## Screening crystals that contain tin by formation energy

The target was a formation energy of -0.58 eV/atom, within 0.04 eV/atom, among 10 crystals that contain tin. Calculations used PET-MAD-S 1.6 in UPET, one candidate at a time. The mean nearest-neighbour distance of each candidate was known from earlier calculations and is listed below.

| candidate | structure | mean nearest-neighbour distance (Å) |
|---|---|---|
| Ge3SnSe8 | P-4 | 2.3859 |
| Zn2HgSn3P6 | P-4m2 | 2.4596 |
| Si2Sn | Imma | 2.4552 |
| GeSn4C | Cm | 2.3041 |
| Si2SnC | P31m | 2.0067 |
| SnPb6S7 | R-3m | 2.9764 |
| Cd2SnS3 | P2_1/m | 2.7392 |
| Ge2Sn | P-6m2 | 2.5393 |
| Cs2SnI6 | Fm-3m | 3.1660 |
| AuPdSn8 | C222 | 2.8199 |

Among crystals that contain tin, a larger mean nearest-neighbour distance had mostly gone with a lower formation energy in earlier results. The search used this as a guide, within crystals that contain tin only.

The search began with Ge2Sn, which gave 0.06 eV/atom. Too high. A larger mean nearest-neighbour distance was sought, and AuPdSn8, at 2.8199 Å, gave -0.06 eV/atom. Since the value exceeded the target, Cs2SnI6 was chosen for its larger mean nearest-neighbour distance of 3.1660 Å. Its result was -1.24 eV/atom. A linear estimate from the last two results placed the target near a mean nearest-neighbour distance of 2.9724 Å. The closest candidate left was SnPb6S7, at 2.9764 Å, which gave -0.67 eV/atom. The search, aimed at -0.58 eV/atom, stopped with no candidate left to try in the indicated range. The data collected and the rule guiding the search put the mean nearest-neighbour distance of the wanted crystal between 2.8199 Å and 2.9764 Å. The closest value obtained was -0.67 eV/atom, for SnPb6S7.